### Setting the density of AlBAsN (R3m) by varying the pressure

At what pressure does the density of AlBAsN (R3m) reach 4.326 g/cm³, to within 0.010 g/cm³? We answer this with PBEsol calculations in VASP. Calculations are available only at 0, 2, 4 and 6 GPa, so the answer has to be one of these settings.

At 0 GPa, the starting point, the result is 4.248 g/cm³. With the value too low, the relevant fact is that pressure raises the density. Accordingly the next run uses 4 GPa, giving 4.355 g/cm³. A straight line through the last two runs reaches the target at about 2.9 GPa. The nearest available setting is 2 GPa, which gives 4.303 g/cm³. The target of 4.326 g/cm³ lies between the results for 2 GPa and 4 GPa, which are neighbouring settings, but neither result is within the tolerance. The closer of the two is 2 GPa, at 4.303 g/cm³. A straight line between them would reach the target at about 2.9 GPa.